Screening of crystals of space group P4/mmm that contain bismuth by density of states near the Fermi level

Among 8 crystals of space group P4/mmm that contain bismuth, the one with a density of states near the Fermi level of 0.36 states/eV per atom, within 0.01 states/eV per atom, is sought. The density of states near the Fermi level is calculated with r2SCAN in GPAW 26.7.0 for one candidate at a time. These calculations were performed on structures that had already been relaxed at the PBEsol level. The following table gives the known mean atomic mass of every candidate.

| candidate | mean atomic mass (u) |
|---|---|
| LiBi | 108.0 |
| AgBi | 158.4 |
| Sr2TiBiO6 | 52.8 |
| GaTlBi2 | 173.0 |
| InTlBi2 | 184.3 |
| Cs2HgBiCl6 | 88.8 |
| NaBi | 116.0 |
| RbBi | 147.2 |

Earlier results for crystals of space group P4/mmm that contain bismuth show that those with a higher mean atomic mass mostly have a higher density of states near the Fermi level. This is used to guide the choice of candidates.

The first candidate is Sr2TiBiO6, for which a density of states near the Fermi level of 0.09 states/eV per atom is obtained.

This result is below the target, so a crystal with a higher mean atomic mass is taken next: RbBi, whose mean atomic mass is 147.2 u. It gives 0.36 states/eV per atom.

The search ends here, since this crystal reaches the target of 0.36 states/eV per atom within the tolerance after two runs.